This section determines, by G0W0@PBE calculations in VASP 6.6.1, the biaxial strain in the (0001) plane that brings the minimum direct gap of ScInPN (P3m1) to 1.825 eV within 0.020 eV. The geometries were taken from a prior relaxation with PBE. The set of permitted settings is restricted to 0, +0.75, +1.5 and +2.25 %.

At 0 % the calculation yields 1.695 eV. With +1.5 %, the next run gives 1.950 eV. This setting was chosen because the first run, made at the outermost available setting, gave a value below the target, which leaves settings on one side only. A straight line through the last two runs reaches the target at about +0.76 %. The nearest available setting is +0.75 %, which gives 1.825 eV. The tolerance is met, and no further runs are needed. The search took three runs.